Finding the shear strain between [100] and [001] that sets the mean nearest-neighbour distance of Zr2TiMoSi8 (Amm2)

At which shear strain between [100] and [001] does the mean nearest-neighbour distance of Zr2TiMoSi8 (Amm2) reach 2.5130 Å, within 0.0010 Å? Calculations with r2SCAN in VASP answer this. Only the values 0, +1.2, +2.4 and +3.6 % can be sampled in the calculations.

At 0 %, the first run gives 2.5246 Å. Run one used the outermost setting, and the value came out too high. The remaining settings are all on one side. The search moved to +2.4 %. This run gave 2.5128 Å. This meets the target of 2.5130 Å within the tolerance. The search ends. Between the runs, an interpolation puts the exact value of 2.5130 Å at about +2.36 %.